# Reaching a target volume per atom in SrS (rock salt) through the pressure

The task is to find the pressure that gives SrS (rock salt) a volume per atom of 24.6 Å³ within 0.1 Å³. Each run is an LDA calculation in SIESTA 5.4.2. The set of possible settings is fixed: 0, 2, 4, 6 and 8 GPa.

A first calculation at 0 GPa returns 26.0 Å³. So far the value is too high. The next setting follows from the fact that pressure lowers the volume per atom, which points to 2 GPa. Its result is 25.2 Å³.

A straight line through the last two runs reaches the target at about 3.5 GPa. The nearest available setting is 4 GPa, which gives 24.5 Å³. The value is acceptably close to 24.6 Å³, so no further runs are needed.

All runs mentioned so far are collected below in the order they were run.

```
pressure (GPa),volume per atom (Å³)
0,26.0
2,25.2
4,24.5
```